I look among 12 crystals that contain zinc for one with an effective electron mass of 0.252 mₑ, within 0.007 mₑ. Each candidate is calculated separately with mBJ in VASP. I took crystal structures that had already been relaxed with PBE.

Before starting, I list the band gap of the candidates, which earlier calculations have already provided.

| candidate | band gap (eV) |
|---|---|
| Mg2Zn4Se5S (P3m1) | 2.901 |
| Mg2ZnCdS4 (I-42m) | 3.745 |
| Zn3Cd4Te7 (Imm2) | 1.794 |
| Zn5Te3Se2 (I-4m2) | 2.174 |
| ZnCdTe2 (P3m1) | 1.810 |
| Mg3Zn3Hg2Se4S4 (P1) | 2.224 |
| Zn4CdSe4S (Imm2) | 2.559 |
| Zn2Cd2GeSnO8 (Pmm2) | 2.230 |
| ZnHgS2 (P3m1) | 1.588 |
| ZnHgTeSe (P3m1) | 0.662 |
| Zn2GaIn3O8 (Cm) | 2.385 |
| ZnCO3 (R-3c) | 6.097 |

To pick candidates, I rely on what earlier results show for crystals that contain zinc: those with a larger band gap mostly have a larger effective electron mass.

I start with ZnCO3. The calculation gives 0.871 mₑ. I need a lower value, so I go to a crystal with a smaller band gap. For ZnCdTe2, with 1.810 eV, I get 0.156 mₑ. A straight line through the last two results puts the target at a band gap of about 2.386 eV. Of the candidates left, Zn2GaIn3O8 comes nearest (2.385 eV), and it gives 0.312 mₑ. I draw a straight line through the last two points and read off a band gap of about 2.164 eV. Among those left, Zn5Te3Se2 (2.174 eV) is nearest, and I get 0.179 mₑ. Since the value is too low, I move to Zn2Cd2GeSnO8, whose band gap is larger at 2.230 eV. The result is 0.309 mₑ. The result is above the target. I therefore choose Mg3Zn3Hg2Se4S4, with a smaller band gap of 2.224 eV, and get 0.248 mₑ. This is the crystal I was looking for, so the search ends after six runs.